For Au (fcc), which pressure gives an elastic constant C12 of 198 GPa, within 2 GPa? Each run is a PBEsol calculation in VASP 6.6.1. The calculations can be done at 0, 1.5, 3, 4.5 and 6 GPa and at no other setting.

A first calculation at 0 GPa yields 166 GPa.

A value that is too low at an end setting leaves one direction open. The search takes that direction. 1.5 GPa gives 174 GPa.

The last two runs define a straight line. It hits the target near 6.0 GPa. The run at 6 GPa, the nearest setting, gives 198 GPa.

The result is close enough to the target 198 GPa. No further run is needed.